# Finding the pressure that gives RuSn2 (I4/mcm) a wanted volume per atom

We want to find the pressure at which the volume per atom of RuSn2 (I4/mcm) reaches 17.9 Å³, within 0.1 Å³. To answer this, we run calculations with r2SCAN in VASP 6.6.1. For this question, the available settings are 0, 5, 10, 15 and 20 GPa, and we cannot compute any values in between.

We start at 0 GPa and obtain 19.6 Å³.

The current value is too high, and pressure lowers the volume per atom. The next setting is therefore 10 GPa. It returns 18.4 Å³.

Drawing a straight line through the last two results, we place the target at about 14.2 GPa. At 15 GPa, the nearest setting we can use, the result is 17.9 Å³.

This meets the target of 17.9 Å³ within the tolerance, and the search finishes after three runs.